# The band gap of crystals of three elements: a screening for a target value

We seek a crystal with a band gap of 2.8 eV, within 0.2 eV, among 13 crystals of three elements. Each candidate is calculated in turn with PBE0@PBE, using GPAW. The geometries used here come from an earlier relaxation with PBEsol.

The table below lists the candidates together with their mean atomic mass, which is already known.

| candidate | mean atomic mass (u) |
|---|---|
| NaNbO3 (R3c) | 32.8 |
| AlHO2 (Pnma) | 15.0 |
| YTaO4 (P2/c) | 55.6 |
| Li8GeO6 (P6_3cm) | 14.9 |
| AlInO3 (R3) | 38.0 |
| SrSnO3 (Pnma) | 50.9 |
| LaP3O9 (C222_1) | 28.9 |
| AgBiF4 (Pmn2_1) | 65.5 |
| Li4SeS (P4/mmm) | 23.1 |
| ZnIn2O4 (spinel) | 51.3 |
| CdPbS2 (R-3m) | 95.9 |
| SnPbS4 (I-4) | 75.7 |
| SiGeS4 (I-4) | 38.2 |

For crystals of three elements, the band gap has mostly decreased as the mean atomic mass increased in earlier results. The choice of the next candidate follows this pattern.

For the first candidate, LaP3O9, the band gap is 8.4 eV. The result is above the target. Moving to a higher mean atomic mass leads to CdPbS2, whose mean atomic mass is 95.9 u. The calculation gives 1.9 eV. The last two results define a straight line that meets the target at a mean atomic mass near 86.6 u. The candidate SnPbS4, with 75.7 u, comes closest. The calculation gives 2.4 eV. Drawing a straight line through the two latest results gives a mean atomic mass of roughly 59.5 u. Among those left, YTaO4 lies nearest, at 55.6 u. It yields 6.6 eV. Fitting a straight line through the last two results points to a mean atomic mass of about 73.8 u. AgBiF4 is the closest candidate left, at 65.5 u, and gives 4.8 eV. The search ends without a match. The results so far and the rule that guided the search put the mean atomic mass of the wanted crystal between 65.5 u and 75.7 u. None of the untried candidates falls in that range. The closest result was that of SnPbS4, at 2.4 eV.